Matching a target electron affinity within a set of films with (110) faces that contain oxygen

Which of 8 films with (110) faces that contain oxygen has an electron affinity of 3.971 eV, within 0.100 eV? Candidates were calculated one after another with PBEsol in the unnamed code. Below, the candidates are listed together with their band gap, taken from earlier calculations.

| candidate | crystal structure | film | band gap (eV) |
|---|---|---|---|
| SnPbO3(110) | Cmcm | 6.2 Å | 1.61 |
| LaSO(110) | Cmce | 10.7 Å | 1.72 |
| YPO4(110) | I4_1/amd | 9.7 Å | 4.87 |
| SiO2(110) | rutile | 11.9 Å | 3.97 |
| Sr2SnO4(110) | Cmce | 13.0 Å | 2.39 |
| WSiO4(110) | I4_1md | 6.5 Å | 0.30 |
| PaYO4(110) | I4_1/amd | 7.5 Å | 3.00 |
| BSbO4(110) | I4_1/amd | 4.4 Å | 1.53 |

Earlier results for films with (110) faces that contain oxygen show that those with a larger band gap mostly have a smaller electron affinity, and this trend guided the choice of candidates.

Starting with Sr2SnO4(110), we obtain an electron affinity of 2.923 eV. With the value below the target, we turned to BSbO4(110), whose band gap is smaller at 1.53 eV, giving 6.504 eV. From the last two results, a straight line meets the target at a band gap of roughly 2.14 eV. Among those left, LaSO(110) is nearest with 1.72 eV, and its result is 1.817 eV. Next, SnPbO3(110) was chosen for its smaller band gap of 1.61 eV, since the previous value was too low. It yields 3.895 eV. Accordingly, this is the crystal being sought, found after four runs.